**Screening crystals that contain mercury by minimum direct gap**

The task is to find, among 13 crystals that contain mercury, one with a minimum direct gap of 1.307 eV within 0.080 eV. Each candidate is calculated in turn with revTPSS in VASP. The crystal structures were relaxed beforehand with another method, PBEsol.

Already available for every candidate is its mean atomic mass:

```
candidate    structure  mean atomic mass (u)
Mg3HgTe3Se         R3m                 91.91
HgPbTeSe           R3m                153.59
CdHgS2             R3m                 94.28
ZnHgS2          P6_3mc                 82.52
Cd3HgTe3Se         R3m                124.95
HgPb3Te3Se         R3m                160.50
Hg3PIO4          P2_13                 91.52
HgSe2C2             Pc                 76.51
Hg3PClO4         P2_13                 81.35
Na4HgP2           R-3m                 50.64
Zn2Hg3Se2S3        R3m                 98.67
Ag6HgCl8         Fm-3m                 75.43
Hg4Pb4SeS7          Cm                120.91
```

For crystals that contain mercury, earlier results suggest that a higher mean atomic mass mostly comes with a smaller minimum direct gap. The candidates are picked with this in mind.

The first candidate is HgPbTeSe, with a minimum direct gap of 0.504 eV.

Too low. Next is Cd3HgTe3Se, chosen for its lower mean atomic mass of 124.95 u, and it gives 0.262 eV.

With Cd3HgTe3Se, the result moved away from the target, which the rule of thumb did not predict. Mean atomic mass is not everything, and the search continues. Since the value is too low, the search moves to a lower mean atomic mass. The choice is ZnHgS2 (82.52 u), which gives 0.595 eV.

The result lies below the target, so Ag6HgCl8, whose mean atomic mass is lower at 75.43 u, is tried. It gives 0.942 eV.

That is too low, so a crystal with a lower mean atomic mass comes next: Na4HgP2, with a mean atomic mass of 50.64 u. It gives 1.270 eV.

Match found. The search is complete after five runs.